At what strain along the line at right angles to a shortest lattice vector under uniaxial stress does the electron affinity of WMoS4 (single layer) come to 4.161 eV, within 0.010 eV? Calculations with r2SCAN in VASP answer this. The available settings are limited to -2, -1, 0, +1 and +2 %.

The first run, at 0 %, gives 4.221 eV. That is too high, and a single run doesn't tell us which way to go, so a second run is made at +1 %. It gives 4.282 eV. The last two runs, joined by a straight line, put the target at roughly -1.0 %. At -1 %, the closest setting to that, the result is 4.163 eV. The result falls within the tolerance, so the search is finished after three runs.